Which of 10 crystals of space group Cmmm reaches a minimum direct gap of 1.81 eV, within 0.07 eV? r2SCAN+D3(BJ) calculations in VASP 6.6.1 test one candidate at a time.

Already known for all candidates is the mean atomic mass:

```
candidate   mean atomic mass (u)
LiLa4AuO8                     63
Ge3SnO8                       39
SnBr2F2                       63
H                              1
AuBiCl4                       91
AuSbF4                        66
BaS2                          67
AuBiF4                        80
AlAuF4                        50
Mg3PbSe2S2                    63
```

Earlier results for crystals of space group Cmmm show that a higher mean atomic mass mostly goes with a smaller minimum direct gap, which guides the choice.

First candidate: H, with a minimum direct gap of 9.48 eV. To come down, the next choice is AuBiF4, whose mean atomic mass of 80 u is higher. It gives 0.72 eV. From the last two results, a straight line points to a mean atomic mass near 70 u. BaS2 is nearest among those left, with 67 u, and gives 1.81 eV. This crystal is the one the search was looking for.